This entry searches 10 crystals of space group Imm2 for one with a minimum direct gap of 0.9 eV, within 0.2 eV. Each candidate is calculated in turn with HSE06@PBE in GPAW. Before these calculations, all structures had been relaxed with r2SCAN.

For every candidate, the mean atomic mass is known in advance. Here it is:

| candidate | mean atomic mass (u) |
|---|---|
| B3Sb2As | 58.5 |
| CsRbSnI5Cl | 111.9 |
| In3AsP2 | 80.2 |
| SrSn6N8 | 60.8 |
| Cd3SeS2 | 80.1 |
| Sr2CdWO6 | 56.7 |
| SrGe6N8 | 42.4 |
| SrSi6N8 | 24.5 |
| Zr2Si3O10 | 28.4 |
| AlGa2N3 | 34.7 |

The choice here is guided by earlier results for crystals of space group Imm2, where a higher mean atomic mass has mostly come with a smaller minimum direct gap.

Starting with Zr2Si3O10, the calculation gives 6.9 eV.

That is above the target. Next comes CsRbSnI5Cl, with a higher mean atomic mass of 111.9 u, and it gives 1.1 eV.

This is the crystal that was being looked for, so the search ends here.